Among 15 point defects in crystals that contain tin, the task is to identify a crystal whose substitution energy equals 3.821 eV within 0.200 eV. Each candidate in turn is calculated with r2SCAN in VASP 6.6.1.

The change in volume per atom of each candidate, known from earlier calculations, is listed in the table below.

```
candidate  crystal structure                      defect  change in volume (%)
WSnO4                  P2_13  Al-doped, cell of 24 atoms                 -1.11
Sr2HfSnO6               I4/m  In-doped, cell of 40 atoms                  0.99
PtSnSe4                 Imma  In-doped, cell of 24 atoms                  1.49
Sn3PbTe4                Cmmm  Sb-doped, cell of 32 atoms                 -1.01
Si5SnC6                 P31m  Ge-doped, cell of 36 atoms                  0.77
MgCuSn          half-Heusler  Cd-doped, cell of 24 atoms                  0.56
SnPb3S4               P4/mmm  In-doped, cell of 32 atoms                 -0.49
Li2WSnO6                  R3  Hg-doped, cell of 40 atoms                  3.86
NaSn5                P-42_1m  Cd-doped, cell of 24 atoms                  0.35
Si3Sn                  P-4m2  As-doped, cell of 32 atoms                 -1.72
SnSbPS6                   R3  Cd-doped, cell of 36 atoms                 -1.60
GaCuSn2O6                 R3  Hg-doped, cell of 40 atoms                  2.35
Si5Sn3                  P3m1  Mg-doped, cell of 32 atoms                  1.12
ZrPdSn          half-Heusler  Al-doped, cell of 24 atoms                 -0.71
Si3SnC4                P-43m   N-doped, cell of 32 atoms                 -0.48
```

Earlier results suggest a useful rule for point defects in crystals that contain tin: where the change in volume per atom is larger, the substitution energy is mostly higher as well. The search followed this rule in choosing candidates. The first calculation is made for Al-doped ZrPdSn and gives 0.862 eV. As this is below the target, the next candidate is In-doped PtSnSe4, whose change in volume per atom of 1.49 % is larger. Its calculation yields 0.234 eV. Against the rule of thumb, In-doped PtSnSe4 lies further from the target than the previous candidate. Evidently the change in volume per atom is not all that counts, and further candidates are considered. With the result too low, Hg-doped Li2WSnO6 is chosen next for its larger change in volume per atom of 3.86 %. It gives 5.880 eV. A linear estimate from the two most recent results places the target near a change in volume per atom of 3.00 %. Among the crystals left, Hg-doped GaCuSn2O6, with 2.35 %, is closest and yields 3.682 eV. Since this lies within the tolerance, the crystal in question is the one sought, and the search stops after four runs.